The search covers 8 films that contain manganese and looks for a maximum atomic spin moment of 4.506 μB within 0.060 μB. Each candidate is calculated in turn with PBE in CP2K. Crystal structures come from a prior relaxation with LDA. The density of states near the Fermi level of every candidate is known from earlier calculations and is listed below.

```
candidate,crystal structure,film,DOS within 0.2 eV of the Fermi level (states/eV per atom)
Mg2MnZn3S6(110),–,"7 Å, Mg at the surface",0.081
MnZnS2(110),–,"7 Å, Mn at the surface",0.249
MnMoN2(11-20),P6_3/mmc,4.2 Å,0.698
MnZn2Ni(110),P4/mmm,7.4 Å,0.656
MnPt3(111),Cu3Au type,4.4 Å,1.071
MnCrGe2(110),Heusler,4.1 Å,0.597
MnZn3Sn2S6(110),–,"7 Å, Sn at the surface",0.146
MnAl2Ni(110),P4/mmm,7.8 Å,0.505
```

Within films that contain manganese, candidates with a higher density of states near the Fermi level have mostly shown a smaller maximum atomic spin moment in earlier results, which directs the selection.

Run 1: MnMoN2(11-20), giving 2.129 μB.

Next, with a lower density of states near the Fermi level: MnZn3Sn2S6(110) (0.146 states/eV per atom), giving 4.362 μB.

Linear estimate: density of states near the Fermi level of about 0.110 states/eV per atom. Nearest remaining candidate: Mg2MnZn3S6(110) (0.081 states/eV per atom), giving 4.544 μB.

With this crystal the target 4.506 μB is met, and the search ends after three runs.